The goal is the biaxial strain in the (001) plane that brings the volume per atom of GaW4S8 (F-43m) to 17.97 Å³, with a tolerance of 0.02 Å³. The runs use GFN1-xTB in tblite 0.8.0. For this question, the workflow performs runs at -0.75, 0, +0.75 and +1.5 % and at no intermediate setting.

We start at 0 % and obtain 17.89 Å³. Because stretching a crystal usually gives it more volume, a result that is too low points to +1.5 % as the next setting. That run gives 18.08 Å³. The last two runs, joined by a straight line, point to roughly +0.63 %. At +0.75 %, the nearest available setting, the result is 17.97 Å³. That is within the tolerance, which ends the search after three runs.